# Screening crystals that contain chlorine for a wanted minimum direct gap

Goal: among 13 crystals that contain chlorine, find one with a minimum direct gap of 2.592 eV (tolerance 0.100 eV). Each candidate is calculated separately in FLEUR at the WC level. The crystal structures were relaxed beforehand with PBE.

The mean atomic mass, already known, is listed for each candidate:

```
candidate         structure  mean atomic mass (u)
Tl2BrCl              P4/mmm                 131.0
CsK3Cl4               Pm-3m                  49.0
Na5ICl4              P4/mmm                  38.4
NaLiICl                 R3m                  48.1
Tl2HCl               P4/mbm                 111.3
K4I3Cl                Pm-3m                  71.6
Rb2HCl               P4/mbm                  51.8
Li4AgCl5             I4/mmm                  31.3
K2BrCl               P4/mmm                  48.4
K2NaCl3              I4/mmm                  34.6
Rb2HfCl6              Fm-3m                  62.5
SnBrCl               P4/nmm                  78.0
KCdCl3     cubic perovskite                  51.6
```

Choice of candidate uses a trend from earlier results: among crystals that contain chlorine, those with a higher mean atomic mass mostly have a smaller minimum direct gap.

Starting with Rb2HfCl6, the minimum direct gap comes out at 4.106 eV. The result is above target. Next comes Tl2BrCl, whose mean atomic mass is higher at 131.0 u, and it gives 1.925 eV. Linear estimate: target at a mean atomic mass near 110.1 u. Of the remaining candidates, Tl2HCl at 111.3 u comes closest. Result: 1.490 eV. Tl2HCl does not fit the trend and moves the value away from the target. The mean atomic mass cannot be the whole story. To bring the value up, SnBrCl is chosen (mean atomic mass 78.0 u, lower). Result: 2.597 eV. The value for SnBrCl, 2.597 eV, meets the target.